Finding the biaxial strain in the (001) plane that gives Zr2SiSnO8 (I-4m2) a chosen mean nearest-neighbour distance

Our task is to find the biaxial strain in the (001) plane at which Zr2SiSnO8 (I-4m2) has a mean nearest-neighbour distance of 1.8508 Å, within 0.0008 Å. Calculations with PBE, run in VASP, will answer it. Only the settings -1, 0, +1 and +2 % are open to calculation, and no values in between can be tried.

We begin at +2 % and obtain 1.8659 Å. So far the value is too high. Physics gives a clear hint here: stretching a crystal usually moves its atoms apart. Following that hint, we move to 0 % and obtain 1.8568 Å.

Drawing a straight line through the last two results, we expect the target at roughly -1.3 %. We run at -1 %, the closest available setting, and obtain 1.8503 Å. The search is finished, since this value is close enough to 1.8508 Å. It took three runs.